At which pressure does the Fermi velocity of GeSn2C (P-4m2) come to 4.015 ×10⁵ m/s, within 0.006 ×10⁵ m/s? Calculations with PBEsol in GPAW answer this. Results are available for 0, 2, 4 and 6 GPa, and nowhere in between.

The first run, at 2 GPa, gives 3.966 ×10⁵ m/s. Too low so far. A single point cannot tell which way the value moves, so another run is made at 4 GPa, giving 4.000 ×10⁵ m/s. The last step went the right way but not far enough, so the next run goes further, to 6 GPa. It gives 4.015 ×10⁵ m/s. That result is close enough to 4.015 ×10⁵ m/s, and the search stops after three runs.